Searching bismuth-doped crystals for a given substitution energy

We have 12 bismuth-doped crystals, and we want the one whose substitution energy comes to 1.56 eV, give or take 0.30 eV. Each candidate gets its own r2SCAN calculation in VASP.

Earlier calculations give us the distance to the site's neighbours of every candidate, as listed here:

| candidate | crystal structure | defect | mean distance to neighbours (Å) |
|---|---|---|---|
| TiNb2MoN4 | P-6m2 | Bi-doped, cell of 32 atoms | 2.3852 |
| WGe2 | I4/mmm | Bi-doped, cell of 27 atoms | 2.8237 |
| SrAg4Sb2 | R-3m | Bi-doped, cell of 28 atoms | 3.1435 |
| Rb2PtCl4 | P4/mmm | Bi-doped, cell of 28 atoms | 2.7221 |
| MoSi2 | P6_222 | Bi-doped, cell of 27 atoms | 2.7664 |
| AuSb2 | Pa-3 | Bi-doped, cell of 24 atoms | 2.8954 |
| Ga3AlAs4 | P3m1 | Bi-doped, cell of 32 atoms | 2.6276 |
| InSb | zinc blende | Bi-doped, cell of 32 atoms | 2.9024 |
| Si3Sn | P-4m2 | Bi-doped, cell of 32 atoms | 2.6736 |
| ZrN | NiAs type | Bi-doped, cell of 36 atoms | 2.4846 |
| NbTe2 | C2/m | Bi-doped, cell of 27 atoms | 2.9348 |
| TiZn2O4 | P4_322 | Bi-doped, cell of 28 atoms | 2.2075 |

To choose the next candidate, we lean on earlier results for bismuth-doped crystals, which show that those with a larger distance to the site's neighbours mostly have a lower substitution energy. Our first choice is Bi-doped MoSi2, and we get 4.75 eV. The result exceeds the target, so a larger distance to the site's neighbours is needed. Bi-doped SrAg4Sb2 has 3.1435 Å and gives 0.44 eV. The linear estimate from the last two results is a distance to the site's neighbours of about 3.0455 Å. We take Bi-doped NbTe2 (2.9348 Å), the closest one left, and get 1.29 eV. This is the crystal we were looking for, so the search ends here.